The aim is to find, among 15 crystals of space group P-3m1 that contain molybdenum, a crystal whose density of states near the Fermi level is 0.563 states/eV per atom to within 0.030 states/eV per atom. Candidates were calculated one after another using PBE in VASP. The table below gives, for each candidate, the volume per atom obtained in earlier calculations.

```
candidate  volume per atom (Å³)
CoMoP2                    13.23
Ti2MoN3                    9.76
WMo2                      15.94
Zr4Mo2NO                  16.09
CrMoC2                     9.49
HfW2MoN4                  10.57
Ti4Mo2BN                  13.63
AlMoN2                     9.33
TiMoN2                     9.90
VMoS2                     13.96
CrWMo2N4                   9.71
WMo3N4                    10.15
Hf4Mo2BN                  16.05
RuMoN2                     9.99
Zr2MoN3                   11.44
```

Within crystals of space group P-3m1 that contain molybdenum, the volume per atom and the density of states near the Fermi level have mostly risen together in earlier results, those with a larger volume per atom having a higher density of states near the Fermi level. The next candidate is chosen accordingly.

1. The search begins with Zr4Mo2NO, which gives 0.876 states/eV per atom.
2. The next candidate is CoMoP2, selected for its smaller volume per atom of 13.23 Å³, since the previous value was too high. Its result is 0.555 states/eV per atom.

CoMoP2 meets the target with 0.555 states/eV per atom.